I search for the biaxial strain in the (001) plane that gives GaCuPCl (I2_12_12_1) a band gap of 1.93 eV (tolerance 0.01 eV), calculating with GLLB-SC in GPAW 26.7.0. Before these calculations I had relaxed all crystal structures with PBE. Runs are possible at -1.5, -1, -0.5 and 0 % only, so I have to work with those points.

I start at 0 %, which gives 2.08 eV. The first run already sat at an end of the available settings and gave a value that is too high. Only one direction is left to try. I took -1 %, which gives 1.93 eV. That is within the tolerance, so I stop here after two runs.